We searched 10 crystals that contain copper for one with a bulk modulus of 149 GPa, to within 7 GPa. Candidates were calculated one after the other with PBE in VASP.

The table below gives the formation energy for each candidate, as obtained in earlier calculations.

\begin{tabular}{lrr}
\hline
candidate & structure & formation energy (eV/atom) \\
\hline
Ta2Cu & P4/mmm & 0.673 \\
Li2CuS2 & P-4m2 & -0.814 \\
CaCuO2 & P4/mmm & -1.787 \\
CuRu3 & P4/mmm & 0.232 \\
YCu & CsCl type & -0.248 \\
NaCuO & P4/mmm & -0.908 \\
Ni2CuIr & Pmmm & 0.042 \\
Cu2S & antifluorite & -0.052 \\
LiCuHgI4 & P222 & -0.639 \\
TaCu3SeS3 & R3m & -0.601 \\
\hline
\end{tabular}

Earlier results for crystals that contain copper show that those with a higher formation energy mostly have a higher bulk modulus. We use this to guide the choice of candidates.

The search begins with CuRu3. Its bulk modulus is 247 GPa. Since the result is too high, we moved to a lower formation energy and calculated TaCu3SeS3 (-0.601 eV/atom), obtaining 38 GPa. A straight line through the last two results puts the target at a formation energy of about -0.159 eV/atom. Of the candidates left, YCu comes nearest (-0.248 eV/atom), and it gives 69 GPa. The value lies below the target. A crystal with a higher formation energy is therefore next: Ni2CuIr, whose formation energy is 0.042 eV/atom. It gives 209 GPa. Fitting a straight line to the last two results gives a formation energy of about -0.082 eV/atom for the target. The next candidate is Cu2S (-0.052 eV/atom), the nearest one remaining, which gives 97 GPa. The search did not yield a suitable crystal for the target of 149 GPa. Based on the values obtained and the rule used to choose candidates, such a crystal should have a formation energy between -0.052 eV/atom and 0.042 eV/atom. There is no untried candidate in this range. The nearest value was that of Cu2S, 97 GPa.